The mean nearest-neighbour distance of Ti3WO8 (P2/m) should come to 1.933 Å, within 0.001 Å. The question is which pressure achieves this. Runs with PBEsol in VASP are used to find out. Only 0, 2.5, 5 and 7.5 GPa can be used. Other settings are not available for runs.

The opening run uses 0 GPa. It yields 1.941 Å. The value so far is too high. It is known that pressure usually brings the atoms closer together. The next setting is therefore 5 GPa. It gives 1.930 Å. The last two runs suggest, on a straight line, a setting of about 3.6 GPa. The nearest available one is 2.5 GPa. At 2.5 GPa, the value is 1.935 Å. No available setting reaches 1.933 Å within the tolerance. The target lies between the results of 2.5 GPa and 5 GPa, which are neighbours. Of these, 2.5 GPa is closer, at 1.935 Å. The line joining the two results meets the target at about 3.5 GPa.